Tuning the density of BaZrAl4Ge4 (P2/m) by share of Ge replaced by Si

This memo records a search for the share of Ge replaced by Si at which BaZrAl4Ge4 (P2/m) reaches a density of 4.276 g/cm³, give or take 0.060 g/cm³. All runs use MACE-MPA-0 in MACE. I can run the calculation at 0, 25, 50, 75 and 100 % and at no other setting.

Starting point: 100 %, with a result of 3.570 g/cm³. I began at one end of the available settings. The value was too low, so the only settings left to try were on one side, and I continued with 50 %. It gave 4.166 g/cm³. Closer, but still short of the target. Going further, to 25 %, gives 4.457 g/cm³. No setting meets the target. The target of 4.276 g/cm³ lies between the results for 25 % and 50 %, which are neighbours, but neither is within tolerance. The closest is 50 % with 4.166 g/cm³. A straight line between the two results reaches 4.276 g/cm³ at about 41 %.